I tried to identify which of 14 crystals of space group P-3m1 has an elastic constant C13 matching 184.6 GPa within 6.0 GPa. For this I ran PET-OMAD-S calculations in UPET 0.3.1, one candidate at a time.

For each candidate, the volume per atom is known from earlier calculations, as shown in the following table.

| candidate | volume per atom (Å³) |
|---|---|
| HfTaN2 | 11.2 |
| Mg3As2 | 21.0 |
| WMoN2 | 9.9 |
| Ca3Bi2 | 33.8 |
| Al3Pt2 | 15.9 |
| Ti2VC2N | 9.3 |
| CaHg2Sb2 | 28.1 |
| Sn6SeS5 | 24.0 |
| Mg3Sb2 | 25.7 |
| In3Te2S | 26.6 |
| Sr2CaSe3 | 28.2 |
| Al2GaN3 | 8.7 |
| Mg3P2 | 19.2 |
| TiAl2Ru3 | 13.5 |

My choice was guided by a trend in earlier results for crystals of space group P-3m1: those with a larger volume per atom mostly have a lower elastic constant C13.

1. The first candidate I calculated was WMoN2, and its elastic constant C13 came out as 241.7 GPa.
2. To bring the result down, I went to Al3Pt2, which has a larger volume per atom (15.9 Å³). Its result was 94.6 GPa.
3. A straight line through the last two results puts the target at a volume per atom of about 12.2 Å³. Of the candidates left, HfTaN2 (11.2 Å³) comes nearest, and it gave 188.0 GPa.

This crystal is the one I was looking for, so the search ended there.